Co3NiSi8 (I4/mmm): solving for the biaxial strain in the (001) plane at a wanted mean nearest-neighbour distance

For Co3NiSi8 (I4/mmm), I searched for the biaxial strain in the (001) plane that gives a mean nearest-neighbour distance of 2.315 Å within 0.001 Å, using PBEsol in GPAW. There are no runs outside 0, +0.75, +1.5 and +2.25 %, so intermediate settings cannot be checked.

Starting at 0 % gives 2.306 Å.

Current result: too low. Stretching a crystal usually moves its atoms apart, so the correction points one way, and +0.75 % is the next run. It gives 2.310 Å.

A straight-line estimate through the last two runs gives about +1.69 %. Running the nearest setting, +1.5 %, yields 2.314 Å.

That is within the tolerance of the target, so the search stops here after three runs.

All runs described above, in the order they were made:

| strain (%) | mean nearest-neighbour distance (Å) |
|---|---|
| 0 | 2.306 |
| 0.75 | 2.310 |
| 1.5 | 2.314 |